This section looks for the strain along [001] under uniaxial stress at which the density of SrSn2PbO6 (I-42m) comes to 7.459 g/cm³ (to within 0.006 g/cm³). The calculations use PBE in VASP 6.6.1. Runs are possible at -2, -1, 0, +1 and +2 % and at no other settings.

The search starts at −2 %. The result there is 7.571 g/cm³. So far the result is too high. Given that stretching a crystal usually lowers its density, the setting on the side indicated is −1 %, and it yields 7.544 g/cm³. A linear estimate from the last two runs puts the target at roughly +2.1 %. We therefore run at +2 %, the closest available setting, and obtain 7.460 g/cm³. Since this is close enough to 7.459 g/cm³, the search ends at this point.